Solution: choosing the strain along [001] under uniaxial stress that gives Zr2CN (P4/mmm) its wanted transverse strain

The task is to find the strain along [001] under uniaxial stress at which Zr2CN (P4/mmm) has a transverse strain of 0.52 %, within 0.05 %. The runs use PBEsol in the unnamed plane-wave code. The setting must be one of -3, -1.5, +1.5 and +3 %, as no other runs are possible.

A first calculation at -1.5 % yields 0.27 %. Here the value is too low. It is known that a crystal that is stretched in one direction usually shrinks across it, so -3 % is chosen next. The run gives 0.54 %. Since this lies within the tolerance of the target value, no further runs are needed. For exactly 0.52 %, interpolation between the runs suggests about -2.89 %.